### Matching a target band gap within a set of crystals of space group C2

Suppose we need a crystal with a band gap of 0.7 eV, within 0.1 eV, and we have 10 crystals of space group C2 to choose from. The band gap is calculated with LDA in GPAW 26.7.0, one candidate at a time. The geometry of each crystal was taken from a previous relaxation, which used r2SCAN as its method.

The following table lists the candidates together with their mean atomic mass, which is already known.

| candidate | mean atomic mass (u) |
|---|---|
| Sc2In2P3F3 | 46.95 |
| Sc2In2As3F3 | 60.13 |
| BeCu2GeTe2Se2 | 77.73 |
| Ga2Cd4AgAuO8 | 63.87 |
| LaYTaNbO8 | 52.47 |
| AlInHgTe2S2 | 94.53 |
| Sc2In2Sb3F3 | 74.18 |
| Sc2In2N3F3 | 41.86 |
| GaIn3Cd2S8 | 63.96 |
| Cu4AuSn | 94.98 |

A helpful pattern comes from earlier results for crystals of space group C2: when the mean atomic mass is higher, the band gap is mostly smaller. We use this to decide where to look. We begin with Cu4AuSn, whose band gap comes out as 0.0 eV. That falls short of the target, so we move to a lower mean atomic mass and calculate BeCu2GeTe2Se2 (77.73 u). The result is 0.0 eV. Since the result is too low, the next candidate should have a lower mean atomic mass. GaIn3Cd2S8, at 63.96 u, gives 0.8 eV. This crystal therefore meets the target of 0.7 eV within the tolerance, and the search stops after three runs.